Finding the right pressure for a target density of states near the Fermi level of Fe2NiRu (P4/mmm)

We want to find the pressure at which Fe2NiRu (P4/mmm) has a density of states near the Fermi level of 1.21 states/eV per atom, to within 0.01 states/eV per atom. The calculations use LDA in VASP 6.6.1. For the structures, we relied on a prior relaxation with PBE. In this set of calculations, runs are possible at 0, 5, 10, 15 and 20 GPa and nowhere in between.

A first run at 0 GPa comes out at 1.85 states/eV per atom. We started at the edge of the range and landed too high. From here the search can only go one way, so we try 5 GPa. This gives 1.33 states/eV per atom.

Still short of the target, so we push on to 15 GPa, which gives 1.24 states/eV per atom. A linear estimate from the last two points puts the target near 18.3 GPa, so we run at 20 GPa, the closest setting, and get 1.21 states/eV per atom. This is within the tolerance, and no further runs are needed.